Search for the biaxial strain in the (0001) plane at which GaMo2C (P6_3/mmc) reaches a set volume per atom

Aim: the biaxial strain in the (0001) plane that brings the volume per atom of GaMo2C (P6_3/mmc) to 13.448 Å³, within 0.020 Å³. Method: PET-OMat-S in UPET. My calculations are restricted to the settings -0.75, 0, +0.75 and +1.5 %, so I cannot evaluate any value in between.

The first run, at +0.75 %, gives 13.563 Å³. So far the value is too high. It is known that stretching a crystal usually gives it more volume. I therefore choose −0.75 % as the next setting and obtain 13.348 Å³. A straight line through the last two runs reaches the target at about −0.05 %. The nearest available setting is 0 %, which gives 13.452 Å³. That meets the target of 13.448 Å³ within the tolerance, and the search ends after three runs.